The pressure is sought at which HfTiTa2Si4 (Pmmm) has a change in volume per atom of -10.45 % within 0.40 %. Each run is a PET-OMat-S calculation in UPET. Calculations are available only at 5, 10, 15 and 20 GPa.

First run: 5 GPa, with -3.21 %. The first run used an extreme setting and gave a value that is too high, which leaves settings on one side only. The next is 15 GPa, giving -8.27 %.

The last two runs, joined by a straight line, reach the target at about 19.3 GPa. The run at 20 GPa, the nearest setting, yields -10.41 %. This meets the target within the tolerance, and no further runs are needed.